For Ga2AsP (R3m) I wanted the thickness of a film with (11-20) faces at which the ionisation energy reaches 5.551 eV, within 0.010 eV. I searched for it with LDA calculations in the unnamed code. The available settings are 3.9, 5.8, 7.8 and 9.7 Å. No runs are possible between or beyond these values.

The first run, at 5.8 Å, gave 5.346 eV. The result lies below the target, but one run says nothing about the direction, so I added a run at 9.7 Å. That gave 5.258 eV. The last step went the wrong way, so I tried 3.9 Å, on the other side. It gave 5.547 eV. Since this lies within the tolerance, no further runs were needed. The search took three runs in total.